I wanted to know at which share of In replaced by Ga the Young's modulus of In2CdO4 (spinel) would come to 143 GPa, within 1 GPa. This was worked out with MACE-MPA-0+D3(BJ) calculations in MACE 0.3.16. Because runs were possible at 0, 25, 50, 75 and 100 % only, the search was restricted to this set of settings.

I started at 25 %, which gave 121 GPa. The value was below the target. Since one run could not show the direction, a second run was made at 50 %, which gave 123 GPa.

The last step had gone in the right direction but not far enough, so the next run was at 75 %, further on. This gave 132 GPa. The last step had not gone far enough, although the direction was correct. The next run, at 100 %, gave 143 GPa. As this was close enough to 143 GPa, the search was finished.

The runs were recorded in the table below in the same order as they were made.

```
share replaced (%)  Young's modulus (GPa)
25                                    121
50                                    123
75                                    132
100                                   143
```